## Looking through crystals of four elements for the right elastic constant C12

My goal was to find, among 10 crystals of four elements, one whose elastic constant C12 comes to 139.2 GPa within 5.0 GPa. I ran PET-OMAD-S calculations in UPET 0.3.1 for one candidate at a time.

The table below lists the mean nearest-neighbour distance of each candidate, which I took from earlier calculations.

```
candidate,mean nearest-neighbour distance (Å)
Na2CuPS4 (I-4),2.301
CaMg2BiN (P4/mmm),2.435
BaLaAl2Si2 (P6/mmm),2.796
PtPbTeSe (R3m),2.749
Y4AlGaN6 (P-3m1),2.291
Mg2ZnCd2Te5 (R3m),2.744
ZrTi2CN2 (I4/mmm),2.105
TaWSiC (R3m),2.270
Ba2ZrTiTe6 (P-3m1),2.972
Sc3AlInN5 (R3m),2.196
```

Among crystals of four elements, a larger mean nearest-neighbour distance has mostly gone with a lower elastic constant C12 in earlier results. I let that steer which candidate to try.

The first candidate was TaWSiC. Its elastic constant C12 is 164.4 GPa. That was too high. I tried CaMg2BiN next, with a mean nearest-neighbour distance of 2.435 Å, which is larger, and found 57.4 GPa. The last two points, on a straight line, suggest a mean nearest-neighbour distance of about 2.309 Å. Among those left, Na2CuPS4 is nearest with 2.301 Å. It came out at 31.4 GPa. With Na2CuPS4 I ended up further from the target, which the rule of thumb didn't predict. Other factors besides mean nearest-neighbour distance must matter. I kept going. As the last result was too low, the search moved to a smaller mean nearest-neighbour distance and took Y4AlGaN6 (2.291 Å), giving 139.7 GPa. That makes this the crystal I was after, matching 139.2 GPa closely enough.